Which pressure brings the density of PbS (rock salt) to 8.240 g/cm³, within 0.040 g/cm³? PBEsol calculations in Quantum ESPRESSO give the answer. We can run at 0, 2, 4 and 8 GPa only.

First run at 0 GPa: 7.747 g/cm³. Because pressure raises the density, a value that is too low points to 2 GPa as the next setting. It gives 7.995 g/cm³. The linear estimate from the last two runs is about 4.0 GPa, so the next run is at 4 GPa, the nearest setting: 8.220 g/cm³. The run at 4 GPa gives 8.220 g/cm³, which meets the target of 8.240 g/cm³.